Searching crystals that contain tellurium for a target Fermi velocity

The question here is which of 11 crystals that contain tellurium has a Fermi velocity of 11.4 ×10⁵ m/s, within 0.3 ×10⁵ m/s. We calculate the Fermi velocity one candidate at a time, with PBE in GPAW. The geometries going into these calculations come from a prior relaxation with PBEsol.

We already have the mean atomic mass of all candidates. Here it is:

\begin{tabular}{lrr}
\hline
candidate & structure & mean atomic mass (u) \\
\hline
NiSnTe2 & R-3m & 108.2 \\
CoNiTe2 & R-3m & 93.2 \\
CsGaTeO & Pmm2 & 86.6 \\
PdPtTe2 & P-3m1 & 139.2 \\
Fe2TeO & R-3m & 63.8 \\
CuBiTe2 & R3m & 131.9 \\
CdSnTeSe & R3m & 109.4 \\
PtTe & rock salt & 161.3 \\
MgFeTe2 & P-4m2 & 83.8 \\
Zn2TeSe & P-6m2 & 84.3 \\
CrNiTe2 & P-3m1 & 91.5 \\
\hline
\end{tabular}

Among crystals that contain tellurium, a higher mean atomic mass has mostly gone with a higher Fermi velocity in earlier results, and the search uses this to choose candidates. To begin, we calculate PdPtTe2 and obtain 5.7 ×10⁵ m/s. Too low, so we pick a candidate with a higher mean atomic mass. PtTe has 161.3 u and gives 11.4 ×10⁵ m/s. The result lies within the tolerance, which makes this crystal the answer.